**The density of Ga2Se5 (C2/m) as a function of share of Se replaced by S**

At which share of Se replaced by S does the density of Ga2Se5 (C2/m) reach 3.591 g/cm³, within 0.080 g/cm³? This is answered by calculations with rVV10 in the unnamed code. Runs can be carried out at 0, 40, 60, 80 and 100 %, and at no other setting.

At 0 %, the starting point, the result is 4.918 g/cm³. An extreme setting was used first, and the value it produced is above the target. Because no setting lies further out, the search proceeds inward to 40 %, which gives 4.304 g/cm³.

A straight line through the last two points puts the target near 86 %. We run at 80 %, the nearest available setting, and obtain 3.602 g/cm³. This meets the target of 3.591 g/cm³ within the tolerance. The search is complete.